Out of 15 crystals of two elements, which one comes to a mean nearest-neighbour distance of 2.54 Å, within 0.04 Å? We check the candidates one after another with PBEsol+D3(BJ) in SIESTA 5.4.2.

What we already know is the mean atomic mass of each crystal:

| candidate | mean atomic mass (u) |
|---|---|
| AlN (wurtzite) | 20.5 |
| InAs (zinc blende) | 94.9 |
| ZnTe (wurtzite) | 96.5 |
| GaS (R3m) | 50.9 |
| Li2Se (antifluorite) | 31.0 |
| CdS (zinc blende) | 72.2 |
| Bi3Sb (R3m) | 187.2 |
| ZnSe (zinc blende) | 72.2 |
| KF (rock salt) | 29.0 |
| SiSn3 (P-4m2) | 96.1 |
| Al2O3 (R3m) | 20.4 |
| HgTe (wurtzite) | 164.1 |
| SbAs3 (Pm) | 86.6 |
| InTe (R3m) | 121.2 |
| GeC (wurtzite) | 42.3 |

Past results for crystals of two elements point the way, since a higher mean atomic mass in these crystals has mostly come with a larger mean nearest-neighbour distance.

The search begins with InTe, giving 2.80 Å.

That is too high, so the next pick has a lower mean atomic mass: SbAs3, at 86.6 u. It gives 2.59 Å.

The value lies above the target. A crystal with a lower mean atomic mass should help, so CdS (72.2 u) is next, giving 2.51 Å.

With this result, the search is over: this is the crystal we wanted, found after three runs.